Calculations with PET-OMat-S in UPET are used to find the biaxial strain in the (001) plane at which the strain normal to the plane of TiSiGe (Fdd2) comes to -0.244 %, within 0.060 %. Runs are possible at -1.6, -0.8, +0.8 and +1.6 %, and not at any setting in between.

The search starts at -1.6 %, with a result of 0.609 %. Here the value is too high, and a crystal that is stretched in a plane usually gets thinner across it. This points to +0.8 % as the next setting, which yields -0.279 %. Since this falls within the tolerance, the search is complete after two runs.